## Tuning the minimum direct gap of ScInN2 (C2/m) by biaxial strain in the (001) plane

This section records a search for the biaxial strain in the (001) plane at which the minimum direct gap of ScInN2 (C2/m) equals 1.44 eV to within 0.01 eV. All runs used LDA in SIESTA. I can only run the calculation at the following settings: -1, -0.5, 0, +0.5 and +1 %.

A first calculation at 0 % gives 1.40 eV. Too low, but from one run alone I could not tell which way to move. A second run at -0.5 % gives 1.44 eV. The run at -0.5 % gives 1.44 eV and meets the target of 1.44 eV, after two runs.